### Tuning the lattice parameter a of SrZrSe3 (P6_3/mmc) by pressure

The aim is to find the pressure that brings the lattice parameter a of SrZrSe3 (P6_3/mmc) to 6.996 Å, within 0.005 Å. Each run is an r2SCAN calculation in VASP. For reference, the available settings are 0, 0.5, 1, 1.5 and 2 GPa, and no others.

A first run is made at 1.5 GPa. The result is 7.016 Å. The value so far is too high. Since pressure usually shortens the lattice parameters, the next run moves to 2 GPa, which gives 6.993 Å. With 6.993 Å at 2 GPa, the target is met. By interpolation, the value would equal 6.996 Å at about 1.935 GPa.